# Crystals that contain silicon screened for a target mean nearest-neighbour distance

Calculations with LDA in VASP are used to identify which of 9 crystals that contain silicon has a mean nearest-neighbour distance of 2.53 Å, to within 0.03 Å. They are done one candidate at a time.

Each candidate's mean atomic mass is available beforehand and is shown in the table.

```
candidate     structure  mean atomic mass (u)
Zr2HfMoSi4           Pm                  71.2
ZnSiN2              R3m                  30.4
SiGeO4           Pmn2_1                  27.5
ZrHfCo4Si3Ge       Amm2                  66.2
Si2GeSn            P3m1                  61.9
EuSi6              Cmcm                  45.8
Si5GeN8              Pm                  23.2
CrWSi4             Cmmm                  58.0
Si3GeO8            P3m1                  23.7
```

Among crystals that contain silicon, a higher mean atomic mass has mostly been found together with a larger mean nearest-neighbour distance in earlier results. The search makes use of this.

1. For Si2GeSn, taken first, the result is 2.43 Å.
2. This is too low, so a crystal with a higher mean atomic mass is chosen next: ZrHfCo4Si3Ge, with a mean atomic mass of 66.2 u. It gives 2.33 Å.
3. For ZrHfCo4Si3Ge, the value moved away from the target, contrary to the rule of thumb. Evidently the mean atomic mass does not decide the outcome alone, and the search goes on. Since the value lies below the target, Zr2HfMoSi4 follows, with its higher mean atomic mass of 71.2 u. It yields 2.53 Å.

With this value the target of 2.53 Å is met within the tolerance, and this crystal is taken as the one sought.